The question is at which pressure the lattice parameter c of TaGaCu4O8 (I-4m2) reaches 9.351 Å, within 0.030 Å. I answer it with r2SCAN calculations in the unnamed plane-wave code. The available runs cover 0, 2, 4, 6 and 8 GPa, with nothing in between.

The first run, at 0 GPa, gives 10.001 Å. So far the value comes out too high. I choose 4 GPa next because pressure usually shortens the lattice parameters, and it gives 9.566 Å. The linear estimate from the last two runs puts the target at about 6.0 GPa. At 6 GPa, the closest setting I can use, the value is 9.435 Å. Going by a straight line through the last two points, the target lies at about 7.3 GPa. So I take 8 GPa, the nearest setting, which gives 9.332 Å. This meets the target 9.351 Å within the tolerance, so no further runs are needed.

For reference, this table collects every run from the text above, in the order in which I ran them.

| pressure (GPa) | c (Å) |
|---|---|
| 0 | 10.001 |
| 4 | 9.566 |
| 6 | 9.435 |
| 8 | 9.332 |